Among 13 crystals that contain cadmium, one with a formation energy of -0.7095 eV/atom (tolerance 0.0500 eV/atom) is sought. The formation energy is calculated candidate by candidate using SevenNet-l3i5 in SevenNet.

Known values of mean atomic mass for the candidates are as follows.

| candidate | structure | mean atomic mass (u) |
|---|---|---|
| Ca2ZnCdSe4 | P4/mmm | 72 |
| LaCdCuPt | F-43m | 127 |
| Cd8Te3Se3S2 | Pmm2 | 99 |
| HgCdSe2 | P4/mmm | 118 |
| CdTiO3 | R-3 | 42 |
| Zn2CdHg3O6 | P3m1 | 78 |
| Cd3Te2Se | Imm2 | 112 |
| ZnCdTeSe | R3m | 96 |
| ZnCdTe2 | P3m1 | 108 |
| MgCd2O3 | Cm | 50 |
| CdSiAs2 | I-42d | 73 |
| MnCdTe2 | R3m | 106 |
| Cd4PbSe5 | C2/m | 105 |

For crystals that contain cadmium, previous results suggest that the formation energy is mostly higher when the mean atomic mass is higher, and the candidates are chosen with this in mind.

1. Starting with ZnCdTe2, the result is -0.4537 eV/atom.
2. As the result is too high, the search moves to a lower mean atomic mass, choosing ZnCdTeSe (96 u). This gives -0.5652 eV/atom.
3. The last two results, joined by a straight line, reach the target at a mean atomic mass of approximately 80 u. The next candidate is therefore Zn2CdHg3O6 (78 u), giving -0.6754 eV/atom.

This is the crystal that matches -0.7095 eV/atom, so the search finishes here.